Tuning the density of CaZnCd (Ima2) by varying the biaxial strain in the (001) plane

The task is to find the biaxial strain in the (001) plane at which CaZnCd (Ima2) has a density of 5.21 g/cm³, within 0.02 g/cm³. The calculations are carried out with PBE in VASP 6.6.1. The set of available settings is limited to -3, -1.5, 0, +1.5 and +3 %.

A first run at 0 % yields 5.00 g/cm³.

The value so far is too low. Since stretching a crystal usually lowers its density, the next setting should be -3 %, which gives 5.20 g/cm³. This result is close enough to the target, so no further runs are needed.